Here the goal is a density of 9.298 g/cm³ for CuAg5Sn2 (Pm), within 0.009 g/cm³, and the setting to vary is biaxial strain in the (001) plane. All runs use PET-OMat-S in UPET. Runs were only possible at 0, +1, +2 and +3 %, so the answer is limited to those points.

At 0 %, the first calculation comes out at 9.335 g/cm³.

Here the physics helps: stretching a crystal usually lowers its density. With the current value too high, the search moves to +2 %, giving 9.229 g/cm³.

From a linear estimate through the last two runs, the target should be near +0.7 %. The closest available setting, +1 %, gives 9.294 g/cm³.

That is within tolerance of the target, so the search stops here.